# Search over pressure for a target lattice parameter a of TiPtTe4 (P2/m)

At which pressure does the lattice parameter a of TiPtTe4 (P2/m) reach 5.8696 Å, within 0.0060 Å? This is determined by calculations with rev-vdW-DF2 in VASP 6.6.1. Only the settings 0, 0.5, 1 and 1.5 GPa are available for calculation.

The first run is made at 1 GPa. Result: 5.9032 Å. Because pressure usually shortens the lattice parameters, and the value obtained so far is too high, the search was moved to 1.5 GPa. This run gave 5.8715 Å. The value is within the tolerance, and the search was stopped here, after two runs.